The task is to pick out, among 14 crystals of space group P4/mmm, one with a density of 12.6 g/cm³, within 0.4 g/cm³. Each candidate is calculated in turn with PBE in VASP. For every candidate, the mean atomic mass is known in advance and given in the following table.

\begin{tabular}{lr}
\hline
candidate & mean atomic mass (u) \\
\hline
TiSeF2 & 41.21 \\
La2O & 97.94 \\
Al3Si2I & 44.00 \\
Al3C4 & 18.43 \\
ZrIn2Se3 & 92.96 \\
CaHfS2 & 70.67 \\
TaF3 & 59.49 \\
YReSe4 & 98.50 \\
HfBiBr2 & 136.82 \\
CaOs2 & 140.18 \\
Lu5Ta3 & 177.21 \\
ZnCd4S & 91.18 \\
Ga2GeO3 & 43.35 \\
Be3S5 & 23.42 \\
\hline
\end{tabular}

Earlier results for crystals of space group P4/mmm offer a useful guide: among them, a higher mean atomic mass mostly goes with a higher density. That pattern shapes the choice of which candidate to try.

The search starts with ZnCd4S, which gives 6.4 g/cm³. The value lies below the target. A higher mean atomic mass is needed, and CaOs2, with 140.18 u, gives 12.7 g/cm³. That falls inside the tolerance, so this is the crystal the search set out to find.